### Finding the biaxial strain in the (100) plane that gives RhRu2 (Cmcm) a chosen volume per atom

Target: a volume per atom of 13.16 Å³ for RhRu2 (Cmcm), within 0.02 Å³, reached by adjusting the biaxial strain in the (100) plane. Method: PET-OMAD-S, in UPET. We can perform runs at -3, -2, -1 and 0 %, but at no other settings.

A first calculation at 0 % returns 13.34 Å³.

The present result is too high, and stretching a crystal usually gives it more volume. This points to -1 % as the next setting. There the value comes out at 13.17 Å³.

This value satisfies the tolerance, so the protocol stops at this point.